Screening crystals that contain arsenic by estimated Vickers hardness

Among 14 crystals that contain arsenic, which one reaches an estimated Vickers hardness of 4.09 GPa, to within 0.10 GPa? Candidates are calculated one by one with PBE in CP2K.

Below, the candidates are listed with their formation energy, taken from earlier calculations.

```
candidate    structure  formation energy (eV/atom)
Al3In2SbAs4         Cm                     -0.3367
B3AsPN            P3m1                     -0.0552
AlGaSbAs          Pmm2                     -0.2769
Al3AsP2          I-4m2                     -0.5970
Ga2AsP             R3m                     -0.3990
Al3SbAs2          Imm2                     -0.3827
In3AsN2          I-4m2                      0.1344
Al4SbAs2P        I-42m                     -0.4463
Al3Sb2As          Imm2                     -0.2605
Al3As2P           P3m1                     -0.5378
Al2In2Sb3As       Cmm2                     -0.1872
Al4AsP3          P-4m2                     -0.6169
In2AsP             R3m                     -0.2530
Al4AsP3          P-43m                     -0.6177
```

Earlier results for crystals that contain arsenic show that those with a higher formation energy mostly have a lower estimated Vickers hardness. This guides the choice of the next candidate.

Starting with Al3SbAs2, the estimated Vickers hardness is 5.50 GPa.

Since the value is too high, a higher formation energy is needed. In2AsP has -0.2530 eV/atom and gives 4.13 GPa.

This is the crystal that was looked for, so the search ends here.